# The mean nearest-neighbour distance of WSeS (P6_3mc) as a function of biaxial strain in the (0001) plane, with a search for a target value

The question is which biaxial strain in the (0001) plane brings the mean nearest-neighbour distance of WSeS (P6_3mc) to 2.444 Å within 0.001 Å. I calculate this with GFN1-xTB in tblite 0.8.0. I can give results for -2, -1, 0, +1 and +2 % only, since these are the settings at which runs are possible.

The run at 0 % comes first and gives 2.454 Å.

The last result was too high. Since stretching a crystal usually moves its atoms apart, the target lies toward -2 %, and that run gave 2.442 Å.

The runs at -2 % and 0 % lie on either side of the target, so I go to -1 % between them and obtain 2.448 Å.

The search ends without a match. The target, 2.444 Å, falls between the results for the neighbouring settings -2 % and -1 %, and neither result is within the tolerance. My best run is -2 %, with 2.442 Å. A linear estimate between the two gives about -1.7 %.